# Finding the pressure that gives AlPt (P2_13) a chosen volume per atom

Which pressure gives AlPt (P2_13) a volume per atom of 14.019 Å³, within 0.020 Å³? To find out, we calculate the volume per atom with PBEsol in VASP 6.6.1 at several settings. Only the settings 0, 1.5, 3 and 6 GPa are open to calculation, and no values in between can be tried.

The first run, at 0 GPa, gives 14.420 Å³. So far the value is too high. Physics gives a clear hint here: pressure lowers the volume per atom. Following that hint, we move to 1.5 GPa and obtain 14.316 Å³.

A straight line through the last two runs reaches the target at about 5.8 GPa. The nearest setting available is 6 GPa, which gives 14.027 Å³. This result lies within the tolerance, which completes the search.